At which biaxial strain in the (001) plane does the volume per atom of GeSnO2 (P4/nmm) come to 17.04 Å³, within 0.05 Å³? We run rev-vdW-DF2 calculations in VASP 6.6.1 to find out. At present the workflow accepts just the settings 0, +1.5, +3 and +4.5 %.

Our first run uses 0 % and returns 16.04 Å³.
The last run leaves the value too low. It is known that stretching a crystal usually gives it more volume. Accordingly, the next run takes +3 %, giving 16.70 Å³.
A straight line through the last two runs reaches the target at about +4.5 %. The nearest available setting is +4.5 %, and it gives 17.02 Å³.
The result matches 17.04 Å³ within the tolerance, and the search stops after three runs.